The task: find, among 13 crystals that contain aluminium, a crystal whose volume per atom equals 11.437 Å³ to within 0.700 Å³. SevenNet-l3i5 calculations in SevenNet handle one candidate at a time.

We start from the known mean atomic mass of all candidates:

```
candidate   structure  mean atomic mass (u)
AlGa2As2P          Cm                    58
ScAlCdTe4         I-4                    99
AlInCdO4          R3m                    45
PrAl2Au2       P4/nmm                   118
Sc3AlN4         Pm-3m                    27
Al2CdSe4       spinel                    69
Hf2AlC3         P-3m1                    70
Al5Cu          P4/mmm                    33
AlIn3N4            Pm                    53
Al2CuRu        P4/mmm                    55
Al2GaSb3         P3m1                    81
Zr10Al3Sb3      P-62m                    85
TiAlCo2        P4/mmm                    48
```

We let earlier results guide the choice: for crystals that contain aluminium, the volume per atom is mostly larger where the mean atomic mass is higher.

First we compute ScAlCdTe4 and find a volume per atom of 35.395 Å³.

The result exceeds the target. Next comes Sc3AlN4, whose mean atomic mass is lower at 27 u, and it yields 10.932 Å³.

With this the target 11.437 Å³ is reached, and this crystal is our answer. The search uses two runs.